Calculations with PBE+D3(BJ) in VASP 6.6.1 were used to find the biaxial strain in the (0001) plane at which CuSbPCl (P3m1) attains a density of 5.23 g/cm³, within 0.01 g/cm³. No settings other than -2.25, -1.5, -0.75 and 0 % can be used in the calculations.

The first run, at -0.75 %, gave 5.16 g/cm³.

The result up to this point was too low. This, together with the fact that stretching a crystal usually lowers its density, led to -1.5 % being calculated next, and 5.19 g/cm³ was obtained.

A linear estimate from the last two runs places the target near -2.50 %. The run was made at -2.25 %, the closest setting available, and gave 5.23 g/cm³.

This meets the target of 5.23 g/cm³: at -2.25 %, 5.23 g/cm³ is obtained. The search required three runs.

The runs described above are listed in the following table in the order in which they were performed.

```
strain (%)	density (g/cm³)
-0.75	5.16
-1.5	5.19
-2.25	5.23
```